# Locating a wanted density among crystals of space group Imm2

One candidate at a time, calculations with PET-OMAD-S+D3(BJ) in UPET 0.3.1 determine the density until one of 11 crystals of space group Imm2 gives 4.701 g/cm³ within 0.040 g/cm³. Below, the table shows the mean atomic mass of each candidate, available beforehand.

```
candidate,mean atomic mass (u)
Al3In2As5,68.5
Ga5As2P3,59.1
Ga3SbAsP,72.8
Al5As2P3,37.8
Al2In5As6N,78.0
Ga5As3P2,63.5
ZrHfGa2P4F2,57.1
Ta3N5,76.6
In5As2P3,81.7
In3AsP2,80.2
In3SbAsP,95.4
```

Among crystals of space group Imm2, a higher mean atomic mass mostly goes with a higher density, according to earlier results. The search uses this to choose candidates. The first candidate is Ga3SbAsP. Its density is 5.296 g/cm³. The result exceeds the target. The search moves to a lower mean atomic mass and takes Al3In2As5 (68.5 u), which gives 4.720 g/cm³. With this match, the search concludes after two runs.